**Finding the biaxial strain in the (001) plane that gives Cu2AuSn3 (Cm) a chosen density**

What biaxial strain in the (001) plane brings the density of Cu2AuSn3 (Cm) to 9.09 g/cm³? We accept anything within 0.01 g/cm³ and find it with MACE-MPA-0 calculations in MACE 0.3.16. Keep in mind that runs are possible only at -1.5, -0.75, 0, +0.75 and +1.5 %, and at no other setting.

Starting at 0 %, we get 8.98 g/cm³. Here the physics tells us where to go: stretching a crystal usually lowers its density. Our value is too low, so we step to -0.75 % and get 9.03 g/cm³. If we draw a straight line through the last two points, it hits the target near -1.65 %. So we run at -1.5 %, the closest available setting, and get 9.08 g/cm³. This result is close enough to the target of 9.09 g/cm³, which ends the search.